## Finding the biaxial strain in the (001) plane at which TiSiGe (C2/c) reaches the wanted volume per atom

The task was to find, by calculation with PBEsol in GPAW, the biaxial strain in the (001) plane at which TiSiGe (C2/c) has a volume per atom of 14.687 Å³ within 0.040 Å³. Keep in mind that we can run it at -1.6, -0.8, 0, +0.8 and +1.6 %, and at no other setting.

I started at -0.8 %, which gave 14.477 Å³.

The value so far is too low. Since stretching a crystal usually gives it more volume, the next setting belongs on the side that corrects this, so I tried 0 %, which gives 14.675 Å³. That meets the target within the tolerance, so there was no need to go further. In all, the search used two runs.